Which of 8 films with (10-10) faces has an ionisation energy of 5.6 eV, within 0.1 eV? To answer this, TPSS calculations are run in VASP on one candidate after another. The crystal structures used here had been relaxed beforehand with PBEsol. Earlier calculations provide the band gap of each candidate, and the table below summarises them.

| candidate | crystal structure | film | band gap (eV) |
|---|---|---|---|
| Ga2InN3(10-10) | – | 8 Å, In at the surface | 0.3 |
| GaN(10-10) | – | 8 Å, Ga at the surface | 1.7 |
| BaCl2(10-10) | P-62m | 20.8 Å | 4.8 |
| BP(10-10) | wurtzite | 8.3 Å | 0.7 |
| Pb3SeS2(10-10) | P-3m1 | 3.7 Å | 0.9 |
| AlN(10-10) | wurtzite | 8.1 Å | 2.7 |
| SiGe3(10-10) | P6_3mc | 13.7 Å, H-capped | 0.7 |
| Mg2ZnO3(10-10) | P-3m1 | 10.4 Å | 0.2 |

The choice was guided by a trend seen in earlier results for films with (10-10) faces, namely that a larger band gap mostly comes with a higher ionisation energy. For BaCl2(10-10), the first candidate, the ionisation energy is 6.9 eV. This is too high, so a crystal with a smaller band gap is tried next: AlN(10-10), whose band gap is 2.7 eV. It gives 5.6 eV. The result agrees with the target of 5.6 eV within the tolerance, and the search among the crystals ends here.